Among 13 lithium vacancies, one with a defect formation energy of 1.26 eV ± 0.08 eV is to be found. PET-OMAD-S calculations in UPET are made for one candidate at a time. The outward shift of the neighbours of each candidate, known from earlier calculations, is listed in the table below.

```
candidate   crystal structure                                                      defect  mean outward shift of neighbours (Å)
Li2GaRh                 F-43m        Li vacancy (next to 4 Li and 4 Rh), cell of 31 atoms                                  -0.1
CaLi2             cubic Laves                                Li vacancy, cell of 23 atoms                                  -0.1
Li3GaIn                   R3m  Li vacancy (next to 3 Ga, 4 In and 7 Li), cell of 34 atoms                                  -0.1
LiAsSe2                  C2/m                                Li vacancy, cell of 31 atoms                                   0.0
LiAg2                    P2/m                                Li vacancy, cell of 23 atoms                                   0.0
Li2LaAl               Heusler                                Li vacancy, cell of 31 atoms                                  -0.2
LiPt                  WC type                                Li vacancy, cell of 35 atoms                                   0.0
Li2In2Ag                  R3m                  Li vacancy (8-fold site), cell of 34 atoms                                  -0.3
LiZn                CsCl type                                Li vacancy, cell of 31 atoms                                  -0.2
LiPd7                   Fm-3m                                Li vacancy, cell of 31 atoms                                   0.0
LiB2C4                   Cmmm                                Li vacancy, cell of 27 atoms                                   0.0
Li4Cd2SnPb               R-3m                 Li vacancy (14-fold site), cell of 31 atoms                                   0.0
Li                        bcc                                Li vacancy, cell of 53 atoms                                  -0.2
```

For lithium vacancies, earlier results indicate that the defect formation energy is mostly higher when the outward shift of the neighbours is larger. This trend was applied when selecting candidates.

The search is started with the Li vacancy in LiZn. Its defect formation energy is found to be 0.78 eV.

Too low a value is found, so the search moves to a larger outward shift of the neighbours. For the Li vacancy in Li2GaRh, with -0.1 Å, 1.12 eV is obtained.

The value lies below the target, and a candidate with a larger outward shift of the neighbours is taken: the Li vacancy in LiAg2 (0.0 Å), which gives 1.25 eV.

Since the result lies within the tolerance of the target, the search among the crystals is ended here, after three runs.